The minimum direct gap of SnSeS (P3m1) should come to 1.68 eV, within 0.02 eV. The question is which strain along [11-20] under uniaxial stress achieves this, and G0W0@PBE calculations in VASP settle it. The atomic positions and cells come from an earlier relaxation with PBE+D3(BJ). Runs were possible at a fixed set of values, namely 0, +1.2, +2.4 and +3.6 %.

At 0 %, the first calculation yields 1.81 eV. The first result, from an end of the range, was too high. All remaining settings lie on one side of it. The next choice is +2.4 %. That run returns 1.53 eV. By a linear estimate, the target lies near +1.1 %. The next run uses the closest setting, +1.2 %. It returns 1.67 eV. That counts as a match for 1.68 eV. The search stops after three runs.